At which biaxial strain in the (10-10) plane does the in-plane stress of Si5SnC6 (P3m1) come to 3.444 GPa, within 0.700 GPa? The following runs with GFN1-xTB in tblite 0.8.0 settle this. The workflow can run calculations only at -1.5, -0.75, +0.75 and +1.5 %.

The first run, at −0.75 %, gives −3.339 GPa. The next run uses +0.75 %. It was chosen because the value so far is too low and because more stretching needs more tensile stress. The result is 3.223 GPa. Since this is close enough to 3.444 GPa, within the tolerance, no further runs are needed. The search took two runs in total.